SiC (zinc blende): solving for the pressure at a wanted minimum direct gap

The aim is the pressure at which SiC (zinc blende) has a minimum direct gap of 4.506 eV (tolerance 0.004 eV). Runs were done with PBEsol in Quantum ESPRESSO 7.5. The setting can only take the values 0, 5, 10 and 20 GPa.

First run, at 0 GPa: 4.459 eV.

Too low at the extreme setting means the remaining settings are all on one side. The next run uses 10 GPa and returns 4.504 eV. The target was 4.506 eV, and this result is within the tolerance, which ends the search.